Candidates among crystals of space group I-42d with a prescribed minimum optical phonon frequency

Among 12 crystals of space group I-42d, one with a minimum optical phonon frequency of 102.3 cm⁻¹, within 4.0 cm⁻¹, was searched for by calculating candidates one by one with PET-MAD-S 1.6 in UPET 0.3.1.

For every candidate, the mean atomic mass is available beforehand, as listed below.

| candidate | mean atomic mass (u) |
|---|---|
| Zr2SiN4 | 38 |
| CuBiN2 | 75 |
| CuAsN2 | 42 |
| SiSnAs2 | 74 |
| NaInS2 | 50 |
| TiSn2N4 | 49 |
| CdPbAs2 | 117 |
| InAgSe2 | 95 |
| CuSbN2 | 53 |
| NaBO2 | 16 |
| MgGeAs2 | 62 |
| InCuTe2 | 108 |

Guided by earlier results for crystals of space group I-42d, candidates were chosen on the basis that a higher mean atomic mass mostly goes with a lower minimum optical phonon frequency among them. With CuBiN2 as the first candidate, the minimum optical phonon frequency is 86.3 cm⁻¹. The result falls short of the target. Moving to a lower mean atomic mass, we calculated MgGeAs2 (62 u) and obtained 79.2 cm⁻¹. Against the expected trend, MgGeAs2 moved the result further from the target. Since the mean atomic mass does not account for everything, we continued. Being too low, the value calls for a lower mean atomic mass. For TiSn2N4, with 49 u, the result is 100.8 cm⁻¹. No other candidates were needed, because this crystal meets the target of 102.3 cm⁻¹ within the tolerance.